The runs below search 10 films that contain sulfur for one whose electron affinity is 3.29 eV, allowing 0.10 eV either way. Each run covers one candidate and uses revTPSS in VASP. The calculations use structures that had first been relaxed with PBEsol.

Listed below is the band gap for each candidate, known from calculations carried out earlier.

```
candidate       crystal structure                   film  band gap (eV)
Zn2SeS(110)                     –  8 Å, S at the surface            2.2
SnSO(001)                   P2_13                 11.5 Å            1.2
ZnS(11-20)               wurtzite                 11.3 Å            2.8
SnPbSeS(11-20)                R3m                  4.2 Å            1.5
LaSO(110)                    Cmce                 10.7 Å            2.0
KCSN(010)                    Pbcm                 13.1 Å            4.3
PbS(11-20)              NiAs type                  8.1 Å            1.0
InAgS2(110)                 I-42d                  8.2 Å            1.4
Hg2SeS(11-20)                P3m1                  8.5 Å            1.0
Ge2TeS(11-20)                 R3m                  6.0 Å            0.5
```

Among films that contain sulfur, earlier results suggest that the electron affinity mostly falls as the band gap rises. The search uses this to choose the next candidate. The search begins with KCSN(010), which gives 1.64 eV. To bring the result up, the search picks a crystal with a smaller band gap: ZnS(11-20) (2.8 eV). It gives 3.34 eV. With this result the search is complete. It took two runs in total.